Using LDA in VASP 6.6.1, I calculate the substitution energy of 11 point defects in crystals that contain nitrogen one at a time until one gives 4.839 eV within 0.200 eV. The table gives the change in volume per atom of each candidate, taken from earlier calculations.

| candidate | crystal structure | defect | change in volume (%) |
|---|---|---|---|
| Si2GeSn3N8 | Pm | B-doped, cell of 28 atoms | 0.39 |
| ZrHfN2 | P-6m2 | P-doped, cell of 36 atoms | 2.87 |
| Ga3AsPN | P3m1 | Si-doped, cell of 24 atoms | 0.25 |
| B2PN | R3m | Ge-doped, cell of 28 atoms | 0.64 |
| Sc2Al2InN5 | R3m | Zn-doped, cell of 40 atoms | 0.69 |
| YScN2 | P3m1 | Zr-doped, cell of 36 atoms | −1.04 |
| Ge3Sn3N8 | Pm | Al-doped, cell of 28 atoms | −2.01 |
| AlB5N6 | Cm | P-doped, cell of 48 atoms | 3.44 |
| HfNbCN | R3m | Ti-doped, cell of 28 atoms | −1.18 |
| Si5GeN8 | I-4 | Sb-doped, cell of 28 atoms | 4.79 |
| Ge3N4 | Fd-3m | Al-doped, cell of 28 atoms | 0.32 |

In earlier results for point defects in crystals that contain nitrogen, the substitution energy mostly rises with the change in volume per atom, so a larger change in volume per atom points to a higher substitution energy. I picked candidates on that basis.

1. Starting with Si-doped Ga3AsPN, I obtain a substitution energy of 1.573 eV.
2. The result is too low. I move to a larger change in volume per atom and try P-doped ZrHfN2 (2.87 %), which gives 4.053 eV.
3. A linear estimate from the last two results points to a change in volume per atom near 3.70 %. The closest remaining candidate is P-doped AlB5N6, at 3.44 %, which gives 4.923 eV.

So this crystal is the one I was looking for, found after three runs.